The effective hole mass of PbI2 (single layer) should come to 1.30 mₑ, within 0.01 mₑ. Runs with rSCAN in GPAW search for the biaxial strain in its plane that gives it. The only available settings are -1, -0.5, 0, +0.5 and +1 %.

The search starts at 0 %, which gives 1.26 mₑ. This is below the target. With a single run the direction is unclear, so +1 % is tried next: 1.34 mₑ. From the last two runs, a straight line points to about +0.50 %. Running at the nearest setting, +0.5 %, gives 1.30 mₑ. The run at +0.5 % gives 1.30 mₑ, which meets the target of 1.30 mₑ.